Selection by shear modulus among crystals of space group P3m1

Target: a shear modulus of 147.2 GPa within 5.0 GPa, among 10 crystals of space group P3m1. Each candidate is calculated in turn with PET-OMat-S in UPET 0.3.1. For each candidate, the mean nearest-neighbour distance from earlier calculations is as follows.

| candidate | mean nearest-neighbour distance (Å) |
|---|---|
| Al3BSbP3 | 2.3186 |
| Zr2VCN2 | 2.2077 |
| Al2InAs3 | 2.5071 |
| CoNiRu2 | 2.5261 |
| ZrHf3Nb2N6 | 2.2411 |
| Mg2ZnCdS4 | 2.4406 |
| MgZnSe2 | 2.5130 |
| Cd6TeS5 | 2.5913 |
| InCuSn | 2.7248 |
| Hf2NbCN2 | 2.2329 |

Among crystals of space group P3m1, those with a larger mean nearest-neighbour distance have mostly had a lower shear modulus in earlier results, and the choice of candidates follows this. The first candidate is Al2InAs3, with a shear modulus of 33.4 GPa. This is too low, so a crystal with a smaller mean nearest-neighbour distance comes next: Zr2VCN2, with 2.2077 Å. It gives 146.1 GPa. With the result inside the tolerance of the target, this crystal is the one sought. The search took two runs.